At which pressure does the density of CoSi2 (Fm-3m) reach 5.17 g/cm³, within 0.02 g/cm³? I answer this with PBE calculations in the unnamed plane-wave code. The settings I can compute are limited to -2, -1, 0, 0.3, 0.7, 1.5, 5, 7.5 and 10 GPa.

The first run, at 10 GPa, gives 5.22 g/cm³.

My current result is too high, and pressure raises the density. I therefore chose 7.5 GPa and obtained 5.16 g/cm³.

This result lies within the tolerance of the target, and I stop after two runs.